## Which pressure gives AlRu (CsCl type) the desired entropy at 298 K

For AlRu (CsCl type), we search for the pressure that gives an entropy at 298 K of 23.4 J/(K·mol of atoms) within 0.1 J/(K·mol of atoms). The runs use PBEsol in VASP. Calculations are available only at 0, 3, 6 and 12 GPa.

The first run, at 0 GPa, gives 25.4 J/(K·mol of atoms).

The search began at an end of the available settings. That result exceeds the target. The next candidate is 3 GPa, on the only side left. It yields 24.9 J/(K·mol of atoms).

A straight line through the last two runs reaches the target at about 12.0 GPa. The nearest available setting is 12 GPa. It gives 23.4 J/(K·mol of atoms).

This value is close enough to 23.4 J/(K·mol of atoms). The search is complete after three runs.

The runs are summarized below in the order performed.

| pressure (GPa) | entropy at 298 K (J/(K·mol of atoms)) |
|---|---|
| 0 | 25.4 |
| 3 | 24.9 |
| 12 | 23.4 |